Which of these 8 crystals that contain platinum reaches a mean nearest-neighbour distance of 2.5138 Å, to within 0.0100 Å? Candidates were calculated one by one, PBE in the unnamed plane-wave code.

Mean atomic mass is available for all candidates beforehand:

```
candidate	structure	mean atomic mass (u)
K4MnPtF12	R-3m	35.24
PtRu3SiGe3	Pm	93.03
PdPt3Si3Ge	Pm	106.07
ZnCd2Pt	Pmm2	121.32
NiPtSi2	P2_1/m	77.49
K4PtMoF12	R-3m	37.52
Pd3PtSiGe3	Pm	95.04
CoCu6Pt	P4/mmm	79.41
```

For crystals that contain platinum, previous results show a trend: higher mean atomic mass, mostly larger mean nearest-neighbour distance. The choice of candidates follows it.

K4PtMoF12 first: 2.1998 Å.

The result is too low. CoCu6Pt, whose mean atomic mass is 79.41 u and so higher, gives 2.5573 Å.

Linear estimate from the last two points: mean atomic mass about 74.31 u. Nearest candidate left: NiPtSi2 at 77.49 u. Result: 2.3491 Å.

Nothing found. Going by the data collected and the rule the search follows, the window for mean atomic mass is 77.49 u to 79.41 u, and no remaining candidate sits inside it. The nearest value came from CoCu6Pt: 2.5573 Å.